# The maximum zone-centre phonon frequency without LO shift of crystals of three elements and the search for a match

Which of 11 crystals of three elements has a maximum zone-centre phonon frequency without LO shift of 272.8 cm⁻¹, within 10.0 cm⁻¹? We calculate the maximum zone-centre phonon frequency without LO shift for one candidate at a time, with SevenNet-l3i5 in SevenNet 0.13.0. For each candidate, the bulk modulus comes from earlier calculations. They are listed here.

| candidate | structure | bulk modulus (GPa) |
|---|---|---|
| Sc5Al2As7 | C2/m | 82.46 |
| Mn6GeSn | P4/mmm | 102.18 |
| CaCuSe2 | P4/mmm | 48.39 |
| ScGaN2 | P4/mmm | 208.08 |
| La4Se3N2 | Pnnm | 60.62 |
| ZrHf3Si8 | Cm | 129.53 |
| GaIn4As5 | R3m | 49.56 |
| CrMoN2 | P-3m1 | 277.43 |
| Ta3NbAl4 | I4/mmm | 162.00 |
| CoAgP4 | P2_1/c | 128.00 |
| Mn3Fe3Sn2 | P-6m2 | 161.84 |

For crystals of three elements, earlier results point one way. When the bulk modulus is higher, the maximum zone-centre phonon frequency without LO shift is mostly higher too. That helps decide which candidate to try. First up is Sc5Al2As7, with a maximum zone-centre phonon frequency without LO shift of 236.7 cm⁻¹. That falls short. Next is Mn6GeSn, whose bulk modulus is higher at 102.18 GPa. The calculation yields 269.4 cm⁻¹. That matches the target of 272.8 cm⁻¹. The search ends here, after two runs.